Calculations with PBE in GPAW 26.7.0 are used to find the biaxial strain in the (001) plane at which Cu3AgBr4 (P-43m) has a volume per atom of 25.593 Å³, within 0.020 Å³. The set of permitted settings is limited to -2, -1, 0, +1 and +2 %.

At 0 %, the first run yields 25.492 Å³. It is known that stretching a crystal usually gives it more volume. As the value so far is too low, +2 % is the appropriate next setting. It yields 25.695 Å³. The linear estimate from the last two runs is about +1.0 %. The run at +1 %, the closest available setting, gives 25.601 Å³. With this result inside the tolerance, the workflow finishes after three runs.

The table below lists all runs described above, in the order in which they were made.

\begin{tabular}{lr}
\hline
strain (\%) & volume per atom (Å³) \\
\hline
0 & 25.492 \\
2 & 25.695 \\
1 & 25.601 \\
\hline
\end{tabular}